The task: find the biaxial strain in the (001) plane at which Si3Ge3N8 (Imm2) has a volume per atom of 9.188 Å³, to within 0.020 Å³. Each run is a PBE calculation in VASP. Only the settings -2, -1, 0, +1 and +2 % are available for runs.

We start at +1 % and get 9.429 Å³.

The current value is too high. Since stretching a crystal usually gives it more volume, we choose −1 %, and the result is 9.200 Å³. This meets the target within the tolerance, and the search ends.